Target: a volume per atom of 20.5 Å³, with a tolerance of 0.6 Å³, from a pool of 12 crystals that contain selenium. We calculate candidates one by one with PBEsol in the unnamed code.

For all candidates the mean atomic mass is known in advance:

```json
[
  {"candidate": "MgHg4Te4Se", "structure": "R3m", "mean atomic mass (u)": 141.60},
  {"candidate": "MnPt2Se3", "structure": "P-3m1", "mean atomic mass (u)": 113.67},
  {"candidate": "Li3AlGa2Se3S3", "structure": "Cm", "mean atomic mass (u)": 43.36},
  {"candidate": "Bi2SeO6", "structure": "Ccce", "mean atomic mass (u)": 65.88},
  {"candidate": "Y4Cu4SeS3O4", "structure": "I4mm", "mean atomic mass (u)": 53.06},
  {"candidate": "ZrPbSeO2", "structure": "P4/mmm", "mean atomic mass (u)": 81.88},
  {"candidate": "HgAsSe2", "structure": "R-3m", "mean atomic mass (u)": 108.36},
  {"candidate": "Bi2Se3", "structure": "P-3m1", "mean atomic mass (u)": 130.97},
  {"candidate": "Na4Sb4Se7S", "structure": "R3m", "mean atomic mass (u)": 72.74},
  {"candidate": "Cd4SeS3", "structure": "P3m1", "mean atomic mass (u)": 78.10},
  {"candidate": "PtPb3Te2Se2", "structure": "Pm", "mean atomic mass (u)": 153.73},
  {"candidate": "Hg3SeS2", "structure": "Cc", "mean atomic mass (u)": 124.14}
]
```

For crystals that contain selenium, earlier results point to a pattern: when the mean atomic mass is higher, the volume per atom is mostly larger as well. We choose candidates with that in mind. The first calculation, for Hg3SeS2, gives a volume per atom of 26.5 Å³. Too high, which points to a lower mean atomic mass. ZrPbSeO2, at 81.88 u, gives 18.6 Å³. The result falls short, so we pick HgAsSe2, whose mean atomic mass is higher at 108.36 u. We get 22.3 Å³. So here is where the search ends. Going by the results so far and the rule we searched with, the crystal we want should have a mean atomic mass between 81.88 u and 108.36 u. None of the untried candidates falls in that window. The closest we got was HgAsSe2, at 22.3 Å³.